The goal here is to find the biaxial strain in the (0001) plane at which LuGa2InO6 (P-3m1) has a band gap of 3.92 eV, within 0.02 eV. We answer this with HSE06@PBE, using GPAW. For the structure relaxation, PBEsol was used, which is not the method behind the values shown here. Keep in mind that the settings are fixed in advance. Only -3, -2, -1 and 0 % can be used.

As a starting point, we take 0 %. The result is 3.68 eV. The first run used a setting at one end of the range, and its value came out too low. Only settings on one side remain, so the next run uses −2 %. It gives 3.92 eV. With this result close enough to 3.92 eV, the search ends after two runs.